We sought the biaxial strain in the (001) plane at which the density of Al2Ga2GeO8 (Cm) reaches 4.73 g/cm³, within 0.01 g/cm³, using SevenNet-l3i5 calculations in SevenNet. Only the settings -0.8, 0, +0.8 and +1.6 % are accessible in the present set of runs.

A first calculation at 0 % results in 4.67 g/cm³. At this stage the result was too low. It is known that stretching a crystal usually lowers its density, so -0.8 % was chosen next, giving 4.72 g/cm³. With 4.72 g/cm³ at -0.8 %, the search ends after two runs.